We want to know at what shear strain between [110] and [001] the band gap of MgS (rock salt) comes to 2.482 eV, give or take 0.010 eV. To find out, we run PBEsol in VASP 6.6.1. Runs can only be done at the following settings: 0, +1.5, +3 and +4.5 %.

The first run, at 0 %, gives 2.735 eV. The first run, at the outermost setting, gave a value that is too high. With that, the search can only move in one direction. Next comes +3 %, with a result of 2.577 eV. Drawing a straight line through the last two results, the target lies near +4.8 %. The nearest available setting, +4.5 %, gives 2.485 eV. This value is close enough to the target, and we stop after three runs.